The target was a density of 5.400 g/cm³ for BaSrZr2O6 (P4/mmm), within 0.020 g/cm³, reached by varying the biaxial strain in the (001) plane. The calculations used rigid-ion Morse in LAMMPS 22 Jul 2025. Runs were possible only at 0, +1.2, +2.4 and +3.6 %.

The first run, at +2.4 %, gave 5.517 g/cm³.

It is known that stretching a crystal usually lowers its density. Because the current value was too high, +3.6 % was chosen next. It gave 5.412 g/cm³.

That met the target of 5.400 g/cm³ within the tolerance, which closed the search.